This search seeks the biaxial strain in the (010) plane for which HfTi3O8 (Cm) has a density of 4.789 g/cm³, with a tolerance of 0.010 g/cm³. Each run is a SevenNet-l3i5+D3(BJ) calculation performed in SevenNet. Within this study, a crystal can be evaluated at -1.2, 0, +1.2 and +2.4 % only.

A first calculation is made at 0 % and returns 4.917 g/cm³. The result up to this point is too high. Given that stretching a crystal usually lowers its density, the setting +1.2 % is examined next. It gives 4.848 g/cm³. A linear estimate from the two latest runs gives approximately +2.2 %. The nearest available setting is +2.4 %, where the result is 4.782 g/cm³. The result lies within the tolerance, so the search is concluded.